**Crystals that contain indium: a search by minimum optical phonon frequency**

Task: among 13 crystals that contain indium, find one with a minimum optical phonon frequency of 31.9 cm⁻¹, within 3.0 cm⁻¹. Each candidate is calculated in turn with MACE-MPA-0 in MACE. Earlier calculations provide the bulk modulus. The table shows it for each candidate.

```
candidate,structure,bulk modulus (GPa)
In4Cu,Ccce,42
Y4InN5,R-3m,155
Mn6InGeC2,P4/mmm,134
GaInTe2,P4/mmm,44
AlIn2TlSbAs3,Cm,48
ScGa3In2N6,P31m,113
ScTiInSiO7,P1,131
In3Au2PdSn6,Cm,46
ScGaIn2O6,P-6m2,152
AlInSbN,P3m1,60
Ta4InTe4Se4,F-43m,53
YSc3Ga3In2P9,P31m,90
Sc6ZnInC2,P4/mmm,95
```

Among crystals that contain indium, earlier results link bulk modulus and minimum optical phonon frequency. A higher bulk modulus mostly means a higher minimum optical phonon frequency. We pick candidates on that basis. First candidate: Sc6ZnInC2. Result: 97.9 cm⁻¹. The value is too high. A lower bulk modulus should help, so we try In4Cu (42 GPa). It gives 31.3 cm⁻¹. The result meets 31.9 cm⁻¹. This is the crystal we sought, found after two runs.